Which of 10 crystals that contain antimony has a band gap of 2.4 eV (tolerance 0.1 eV)? Candidates are evaluated sequentially with WC in GPAW 26.7.0. Input structures were relaxed with PBEsol in a separate step. For guidance, the already known mean atomic mass of the candidates is tabulated below.

| candidate | structure | mean atomic mass (u) |
|---|---|---|
| Al3InSbAs3 | Cm | 67.79 |
| V2SbAsO8 | P1 | 35.55 |
| GaB3SbP3 | R3m | 39.60 |
| Nb2SbAsO8 | P1 | 42.54 |
| Al2GaIn3Sb3As3 | Pmm2 | 88.18 |
| NaSbTeSe | R3m | 87.83 |
| ZrGeSb | P4/nmm | 95.20 |
| Ta2SbAsO8 | P1 | 57.21 |
| In3SbAsP | P3m1 | 95.35 |
| Cs2Al2Sb2O7 | P-3m1 | 51.95 |

Earlier results for crystals that contain antimony show that a higher mean atomic mass mostly accompanies a smaller band gap. This trend guides the choice of candidates.

For In3SbAsP, the first candidate, the calculated band gap is 0.0 eV.

The last value lies below the target. Moving to a lower mean atomic mass, Cs2Al2Sb2O7 (51.95 u) is calculated, and 3.6 eV is obtained.

From a linear fit to the last two results, the target corresponds to a mean atomic mass near 66.42 u. Al3InSbAs3, at 67.79 u, is calculated next: 0.8 eV.

A linear estimate in mean atomic mass gives about 58.74 u. The best match left is Ta2SbAsO8 (57.21 u), with 2.4 eV.

With this result, the crystal matching the target of 2.4 eV is found.